# A target electron affinity among films with (11-20) faces

Using LDA in GPAW, we calculate the electron affinity of 13 films with (11-20) faces one after the other until one of them comes within 0.1 eV of 1.8 eV.

We start from results that are already available. Earlier calculations give the following values of band gap for the candidates.

| candidate | crystal structure | film | band gap (eV) |
|---|---|---|---|
| AlAs(11-20) | wurtzite | 18.0 Å | 1.4 |
| Hg2TeS(11-20) | R3m | 4.3 Å | 1.2 |
| Hg2AsI(11-20) | R3m | 4.4 Å | 2.0 |
| HfSiC2(11-20) | P3m1 | 10.0 Å | 1.3 |
| MgGeO3(11-20) | R-3 | 9.8 Å | 2.7 |
| K2ICl(11-20) | R-3m | 4.5 Å | 3.9 |
| ZnCdPF(11-20) | P-6m2 | 6.1 Å | 0.9 |
| Al2BiAs(11-20) | R3m | 8.4 Å | 0.7 |
| NaBiF4(11-20) | R-3m | 4.0 Å | 4.4 |
| BaSrCuBrO2(11-20) | R3m | 4.1 Å | 1.6 |
| GaP(11-20) | wurtzite | 9.6 Å | 1.5 |
| Pb3SeS2(11-20) | P-3m1 | 4.2 Å | 1.5 |
| In2SbAs(11-20) | R3m | 4.4 Å | 1.2 |

In films with (11-20) faces, as earlier results show, the electron affinity mostly decreases as the band gap becomes larger. This served as our guide in the search.

First we calculate In2SbAs(11-20) and obtain 3.9 eV.

Since the value is too high, the next choice is K2ICl(11-20), with a larger band gap of 3.9 eV. Its result is 1.9 eV.

This crystal therefore meets the requirement, which completes the search after two runs.